Out of 10 crystals that contain tungsten, which one has a longitudinal speed of sound of 4.979 km/s, within 0.100 km/s? We calculate longitudinal speed of sound one candidate at a time with PET-OMat-S in UPET. What we do know up front is the mean atomic mass of every candidate:

```
candidate  structure  mean atomic mass (u)
Ti3WO8          C2/m                  38.0
CrW             Cmmm                 117.9
TiTaW2Si4       Pmm2                  88.6
PtIrW2          Pmm2                 188.7
ZrHf2WN4        Cmmm                  86.0
WMoSi4        P2_1/m                  65.4
ScVW            Imma                  93.2
W2MoO9          Cmmm                  50.6
NbW2CN2        P-6m2                  83.4
TiAlWMo         P4mm                  88.7
```

Looking at earlier results for crystals that contain tungsten, we see that a higher mean atomic mass usually comes with a lower longitudinal speed of sound. That tells us where to look.

The first candidate is W2MoO9, which gives 7.527 km/s. The value being too high, the search turns to CrW, which has a higher mean atomic mass (117.9 u). Its calculated value is 5.478 km/s. Too high. Next is PtIrW2, whose mean atomic mass is higher at 188.7 u, and it gives 5.001 km/s. This crystal fits, and the search ends after three runs.